The search covers 12 crystals with the half-Heusler structure that contain antimony for a minimum optical phonon frequency of 143 cm⁻¹ ± 3 cm⁻¹. Each candidate is calculated separately with MACE-MPA-0 in MACE.

Each candidate's mean atomic mass is known in advance:

```
candidate  mean atomic mass (u)
NiSnSb                      100
NbCoSb                       91
VFeSb                        76
TiCoSb                       76
NbRuSb                      105
DyNiSb                      114
TbNiSb                      113
HoNiSb                      115
GdNiSb                      113
TaFeSb                      120
ScPtSb                      121
MnPtSb                      124
```

Earlier results for crystals with the half-Heusler structure that contain antimony show that those with a higher mean atomic mass mostly have a lower minimum optical phonon frequency. This guides the choice of the next candidate.

1. First run: NbRuSb, giving 186 cm⁻¹.
2. The value is too high. ScPtSb, whose mean atomic mass is higher at 121 u, gives 145 cm⁻¹.

The result lies within the tolerance, so the search stops at this crystal.